We sought, among 14 films with (11-20) faces, a crystal with an electron affinity of 2.08 eV, within 0.10 eV. The electron affinity was calculated for one candidate at a time with HSE06 in VASP. The structures employed here were taken from earlier relaxations performed with r2SCAN.

The band gap of each candidate, as known from earlier calculations, is listed in the table below.

| candidate | crystal structure | film | band gap (eV) |
|---|---|---|---|
| Sc3AlN4(11-20) | R-3m | 4.7 Å | 0.9 |
| NaBiO3(11-20) | R-3 | 11.2 Å | 2.4 |
| CdPbTeSe(11-20) | R3m | 8.5 Å | 1.7 |
| LaLuO3(11-20) | P3m1 | 3.7 Å | 4.0 |
| Cd2HgTe2Se(11-20) | P3m1 | 4.5 Å | 2.4 |
| CdPb4Te4S(11-20) | R3m | 8.8 Å | 1.6 |
| MgZnCd3Te5(11-20) | R3m | 4.5 Å | 3.0 |
| GaIn2Sb2As(11-20) | P3m1 | 6.6 Å | 0.8 |
| Zr2HfS6(11-20) | P-3m1 | 7.0 Å | 1.9 |
| GaHgSbTe(11-20) | R3m | 8.9 Å | 1.4 |
| GaInSb2(11-20) | R3m | 6.8 Å | 0.6 |
| Si(11-20) | R-3 | 11.7 Å, H-capped | 1.2 |
| LiTaO3(11-20) | R3c | 5.2 Å | 5.4 |
| Zn4SeS3(11-20) | P3m1 | 5.7 Å | 3.8 |

Earlier results for films with (11-20) faces show that those with a larger band gap mostly have a smaller electron affinity, and this trend was used to guide the choice of candidates.

The first candidate is Si(11-20), for which the electron affinity comes out at 3.68 eV. Since the result is too high, a candidate with a larger band gap was selected, namely MgZnCd3Te5(11-20) (3.0 eV), which gives 3.06 eV. As the result exceeds the target, we turned to LaLuO3(11-20), whose band gap is larger (4.0 eV). The calculated value is 1.38 eV. Joining the last two points by a straight line suggests a band gap of roughly 3.6 eV. We therefore calculated Zn4SeS3(11-20) (3.8 eV), the closest of those left, obtaining 3.01 eV. After four runs, the search was stopped without a match. On the basis of the results obtained and the rule used to guide the search, the crystal sought should have a band gap between 3.8 eV and 4.0 eV, but none of the untried candidates falls within this range. The closest value found was that of LaLuO3(11-20), at 1.38 eV.